Which value of the biaxial strain in the (001) plane gives GeSn (zinc blende) the wanted in-plane stress

We sought the biaxial strain in the (001) plane at which the in-plane stress of GeSn (zinc blende) reaches 1.10 GPa, within 0.10 GPa. The in-plane stress was calculated with PBE in GPAW. Only -1.6, -0.8, +0.8 and +1.6 % are available as settings for the runs.

A first calculation at +0.8 % yields 0.59 GPa.

It is known that more stretching needs more tensile stress. The result so far was too low, so the next setting was +1.6 %. This gave 1.15 GPa. The result is close enough to 1.10 GPa, so no further runs were needed.